Which of 11 crystals that contain tantalum has a density of states near the Fermi level of 0.294 states/eV per atom, within 0.030 states/eV per atom? We calculate the density of states near the Fermi level one candidate at a time with vdW-DF-cx in Quantum ESPRESSO. The crystal structures used here had been relaxed beforehand with a different method, r2SCAN. The following table collects the mean atomic mass, which is known in advance for all candidates.

| candidate | structure | mean atomic mass (u) |
|---|---|---|
| HfTaCu2 | P-6m2 | 121.63 |
| TaAl6Cu | P4/mmm | 50.80 |
| TaWMoAs3 | R3 | 114.25 |
| TiTaAl6 | P4/mmm | 48.84 |
| TaWMoP3 | R3 | 92.28 |
| TaVN2 | Pmm2 | 64.98 |
| TaWMoN3 | R3 | 83.79 |
| Ta2Mo2CN3 | P3m1 | 75.98 |
| ZrTaCu2 | P-6m2 | 99.82 |
| TiTaCu2 | P-6m2 | 88.98 |
| ScTa5 | P-62m | 158.28 |

Previous results for crystals that contain tantalum suggest that their density of states near the Fermi level mostly rises with the mean atomic mass, being higher where the mean atomic mass is higher. This relation guided which candidates were tried.

We begin with HfTaCu2, which gives 0.823 states/eV per atom. The value exceeds the target, so the next candidate has a lower mean atomic mass. This is TaVN2, with 64.98 u, and it gives 0.093 states/eV per atom. Following a linear estimate of about 80.58 u for the mean atomic mass, we choose TaWMoN3, the closest remaining candidate at 83.79 u, and obtain 0.489 states/eV per atom. From the last two results, a linear estimate suggests a mean atomic mass of about 74.53 u. Among the remaining crystals, Ta2Mo2CN3 (75.98 u) lies nearest and gives 0.323 states/eV per atom. This crystal therefore meets the target of 0.294 states/eV per atom, which completes the search after four runs.